This section searches 11 crystals of space group R3m for a minimum direct gap of 1.851 eV ± 0.070 eV. Calculations use AM05 in Quantum ESPRESSO, one candidate at a time. All structures had been relaxed beforehand using PBE. The following table lists the known mean atomic mass of each candidate.

| candidate | mean atomic mass (u) |
|---|---|
| ZrHfNi2Sn2 | 104.09 |
| Si4Ge | 36.99 |
| Mg2ZnPbTe4 | 103.95 |
| Ga4As3P | 66.83 |
| Mg3ZnO4 | 25.29 |
| Pb4TeSe2S | 143.30 |
| Al4As3P | 45.46 |
| GaBPN | 31.38 |
| CsLiTa2O6 | 59.77 |
| MgSiN2 | 20.10 |
| Mg2ZnHgTe4 | 103.12 |

Trend used for selection, valid for crystals of space group R3m: a higher mean atomic mass usually goes with a smaller minimum direct gap, according to earlier results.

First calculated: Mg3ZnO4, with a minimum direct gap of 2.251 eV. The result exceeds the target. The next choice, Al4As3P, has a higher mean atomic mass of 45.46 u and gives 1.849 eV. This is the crystal being searched for, and the search ends.